Here, 12 films with (010) faces are candidates. One of them should have a net spin moment per atom of 2.2 μB, within 0.1 μB. The candidates are calculated one by one with r2SCAN, using the unnamed code. Before these calculations, the structures had been relaxed with PBEsol. For each candidate, density of states near the Fermi level has already been calculated. The results are given in the table.

| candidate | crystal structure | film | DOS within 0.2 eV of the Fermi level (states/eV per atom) |
|---|---|---|---|
| TiRuO4(010) | – | 13 Å, O at the surface | 0.3 |
| MnFeCo(010) | – | 8 Å, Mn at the surface | 0.7 |
| Sr3Fe2O5(010) | Immm | 7.6 Å | 0.2 |
| Fe5CoNi2(010) | Cmm2 | 9.6 Å | 0.7 |
| FeNiB2(010) | – | 7 Å, Fe at the surface | 0.4 |
| Fe2Ni(010) | Immm | 6.8 Å | 0.8 |
| FeNiB(010) | Ima2 | 5.0 Å | 0.6 |
| Fe3NiSi2(010) | Amm2 | 7.8 Å | 0.5 |
| Mn2CrMoAs4(010) | – | 12 Å, Mo at the surface | 0.6 |
| AlFeCo(010) | – | 8 Å, Al at the surface | 0.5 |
| Ti3CrN4(010) | C2/m | 7.4 Å | 0.3 |
| CoNiB(010) | Ima2 | 7.4 Å | 0.6 |

For films with (010) faces, earlier results indicate that density of states near the Fermi level and net spin moment per atom mostly rise together. The candidates are chosen with this in mind.

The first choice is FeNiB(010), with a result of 0.9 μB. The value is too low. The next candidate, Fe2Ni(010), has a higher density of states near the Fermi level (0.8 states/eV per atom). For it, 2.2 μB is obtained. This crystal is accordingly the one looked for, and no further crystals are examined.